Find, among 10 crystals of space group I4mm, one with a formation energy of −2.69 eV/atom within 0.10 eV/atom. Each candidate is calculated in turn with PBE in VASP. From earlier calculations, the candidates have the following values of mean nearest-neighbour distance.

\begin{tabular}{lr}
\hline
candidate & mean nearest-neighbour distance (Å) \\
\hline
ZnSnO2 & 2.120 \\
BaFe2AsP & 2.463 \\
SrYGaO4 & 2.079 \\
Zr3Hf3SiN7 & 2.181 \\
SrGaNi2Si & 2.511 \\
K2WBr5Cl & 2.760 \\
Pt6GeSb & 2.761 \\
CoNiMo & 2.531 \\
GaIn4SbAs4 & 2.753 \\
BaLaGaO4 & 2.182 \\
\hline
\end{tabular}

For crystals of space group I4mm, earlier results show that those with a larger mean nearest-neighbour distance mostly have a higher formation energy, so the choice follows mean nearest-neighbour distance. Calculating BaFe2AsP first yields a formation energy of −0.68 eV/atom. Since the value is too high, SrYGaO4 follows, its mean nearest-neighbour distance being smaller at 2.079 Å. It yields −2.67 eV/atom. This is the one looked for. It agrees with −2.69 eV/atom within the tolerance.